We have 13 sheets that contain sulfur. We want one with an energy above the bulk of 0.53 J/m², give or take 0.01 J/m². Each candidate is calculated in turn, using vdW-DF-cx in SIESTA. From earlier calculations, we have the following values of mean nearest-neighbour distance.

```
candidate	form	mean nearest-neighbour distance (Å)
HfS2	2 layers	2.542
PtSnSe3S	2 layers	2.522
WSeS	single layer	2.468
VSnS4	2 layers	2.394
VWMoS6	2 layers	2.381
Zn2In2S5	2 layers	2.417
In4TeSeS2	single layer	2.611
WMoS4	2 layers	2.411
TaWTe2S2	2 layers	2.547
Sc2Ge2S5	single layer	2.599
Nb2PdS6	2 layers	2.413
PtSnS4	2 layers	2.444
TiSnS4	2 layers	2.476
```

Here a rule from sheets that contain sulfur helps. As the mean nearest-neighbour distance goes up, the energy above the bulk mostly goes down in these crystals. We choose accordingly.

The first candidate is TiSnS4. Its energy above the bulk comes out at 0.44 J/m². With the result below the target, the search moved to PtSnS4, whose mean nearest-neighbour distance is smaller at 2.444 Å, and obtained 0.39 J/m². Against expectation, PtSnS4 moved us away from the target. The mean nearest-neighbour distance does not settle everything. We continue the search. To bring the value up, the next candidate has a smaller mean nearest-neighbour distance: VSnS4 (2.394 Å). The result is 0.42 J/m². Since the value is too low, a crystal with a smaller mean nearest-neighbour distance is chosen next. This is VWMoS6, with 2.381 Å, and it gives 0.53 J/m². So this is the crystal that matches the target of 0.53 J/m². The search ends.